The question is which of 10 crystals that contain gallium has a band gap of 1.703 eV, within 0.030 eV. The band gap is calculated for one candidate at a time with HSE06+D3(BJ) in the unnamed code.

Earlier calculations give the mean nearest-neighbour distance of each candidate, as listed below.

\begin{tabular}{lr}
\hline
candidate & mean nearest-neighbour distance (Å) \\
\hline
GaS (R3m) & 2.3159 \\
Ga2S5 (C2/m) & 2.2575 \\
Ga4Te3Se (Pm) & 2.5061 \\
GaInSeS2 (Cmc2\_1) & 2.3412 \\
Ga4SeS3 (Cm) & 2.3333 \\
GaSe (C2/m) & 2.4309 \\
GaSe (R3m) & 2.4364 \\
Ga4Se3S (Cm) & 2.3968 \\
AlGaO3 (Cmc2\_1) & 1.8207 \\
Ga2SeS (Cm) & 2.3506 \\
\hline
\end{tabular}

For crystals that contain gallium, earlier results point to a link: a larger mean nearest-neighbour distance usually comes with a smaller band gap. The search uses this as a guide.

The search opens with Ga4Te3Se, which gives 0.724 eV.

The value lies below the target, so the search turns to a smaller mean nearest-neighbour distance and takes GaInSeS2, at 2.3412 Å. This gives 2.442 eV.

A straight line through the last two results puts the target at a mean nearest-neighbour distance of about 2.4121 Å. Of those left, Ga4Se3S comes nearest (2.3968 Å), and it gives 1.777 eV.

The last two results, joined by a straight line, point to a mean nearest-neighbour distance near 2.4030 Å. Next is GaSe (C2/m), whose mean nearest-neighbour distance of 2.4309 Å is closest, and it gives 2.104 eV.

Contrary to expectation, the value for GaSe (C2/m) is further from the target, showing that the mean nearest-neighbour distance is not the only factor. The search continues from here. With the result too high, GaSe (R3m) is chosen for its larger mean nearest-neighbour distance of 2.4364 Å. It yields 1.698 eV.

That value lies close enough to 1.703 eV, and this crystal ends the search after five runs.